I want to find which of the 10 crystals that contain tungsten reaches a density of 8.701 g/cm³, within 0.080 g/cm³. To answer this I calculate one candidate at a time with CHGNet 0.3.0+D3(BJ) in the chgnet package. I start from the mean atomic mass, which is available for all candidates:

```
candidate,structure,mean atomic mass (u)
ZnWO4,C2/c,52.20
W3MoSe8,Imm2,106.60
Sr2NiWO6,I4/m,51.38
Ba2CaWS6,I4/m,69.09
W3MoSe5S3,P3m1,94.88
W2Mo2Se3S5,P3m1,79.73
W2TeS3,Pmc2_1,98.58
W3MoSe8,Pmm2,106.60
WSeS,P6_3mc,98.29
W2SeS3,C2/m,90.47
```

For crystals that contain tungsten, earlier results link a higher mean atomic mass to a higher density in most cases. That guided which candidate I took.

For Sr2NiWO6, the first candidate, I get 6.814 g/cm³. Below the target, so next comes W2Mo2Se3S5, whose mean atomic mass is higher at 79.73 u. It gives 7.200 g/cm³. That is too low, so the next candidate should have a higher mean atomic mass. I chose W3MoSe8 (Imm2), whose mean atomic mass is 106.60 u. It gives 8.867 g/cm³. Above the target, so next comes W2TeS3, whose mean atomic mass is lower at 98.58 u. It gives 8.647 g/cm³. The result meets the target value 8.701 g/cm³, so this is the crystal I was looking for.